At which biaxial strain in the (010) plane does W3MoS8 (Imm2) reach a strain normal to the plane of 0.31 %, within 0.07 %? We answer that by running GFN1-xTB calculations in tblite. The runs are limited to -2, -1, +1 and +2 %, with nothing in between.

We start at +1 % and get -0.36 %.

The value so far is too low, and we know that a crystal that is stretched in a plane usually gets thinner across it. That points us to -1 %, which gives 0.33 %.

That lands inside the tolerance around the target of 0.31 %, so we stop.

To hit 0.31 % exactly, interpolation between the runs suggests about -0.94 %.